Our goal is a volume per atom of 10.74 Å³ for TiWO4 (Pmmm), within 0.03 Å³, and the setting we can change is the biaxial strain in the (100) plane. We find it by running r2SCAN calculations in VASP 6.6.1. We cannot choose any setting we like here. The only ones we can run are -1.5, 0, +1.5 and +3 %.

As a starting point we choose 0 %, and the calculation gives 10.91 Å³. At this point the result is too high. Here a basic fact helps us: stretching a crystal usually gives it more volume. Following it, we choose -1.5 % for the next run and obtain 10.75 Å³. Because this is within the tolerance, the search is finished after two runs.